This section searches for the strain along [001] under uniaxial stress that gives Si2SnC (Fmm2) a mean nearest-neighbour distance of 2.006 Å, with a tolerance of 0.001 Å. All runs use LAK, as implemented in VASP 6.6.1. The available settings are limited to -1, 0, +1 and +2 %.

We start at 0 %, which gives 2.008 Å. Given that stretching a crystal usually moves its atoms apart and that the present value is too high, the next run uses −1 %. Its result is 2.005 Å. The target value 2.006 Å is reached within the tolerance, which ends the search. Interpolating between the runs gives about −0.67 % for exactly 2.006 Å.